## Matching a wanted effective hole mass within crystals that contain scandium

The goal is an effective hole mass of 0.67 mₑ, within 0.04 mₑ, found among 11 crystals that contain scandium. The effective hole mass of each candidate is calculated in turn with LDA in FLEUR MaX-R8.1. The structures come from an earlier relaxation with PBEsol. For reference, the table below gives the band gap of the candidates, taken from earlier calculations.

<table>
<tr><th>candidate</th><th>structure</th><th>band gap (eV)</th></tr>
<tr><td>Y2ScInN4</td><td>R3m</td><td>0.755</td></tr>
<tr><td>ScTaO4</td><td>I-4m2</td><td>2.654</td></tr>
<tr><td>Y2ScGaN4</td><td>R-3m</td><td>0.485</td></tr>
<tr><td>YSc2Ga2N5</td><td>R3m</td><td>0.749</td></tr>
<tr><td>ScAlN2</td><td>P4/mmm</td><td>0.563</td></tr>
<tr><td>LuScO3</td><td>P2_1/m</td><td>3.680</td></tr>
<tr><td>Sc3Al2InN6</td><td>Cm</td><td>0.622</td></tr>
<tr><td>ScAgO2</td><td>P6_3/mmc</td><td>2.195</td></tr>
<tr><td>Sc4InN5</td><td>R-3m</td><td>0.356</td></tr>
<tr><td>Sc2AlGaN4</td><td>R3m</td><td>0.624</td></tr>
<tr><td>Sc4InN5</td><td>C2/m</td><td>0.648</td></tr>
</table>

Earlier results for crystals that contain scandium show that those with a larger band gap mostly have a larger effective hole mass. We use this to choose the next candidate.

The search opens with Y2ScGaN4, whose effective hole mass is 0.57 mₑ.

That is too low, so next is a crystal with a larger band gap. This is YSc2Ga2N5, at 0.749 eV, and it gives 0.66 mₑ.

Found it after two runs. The search ends.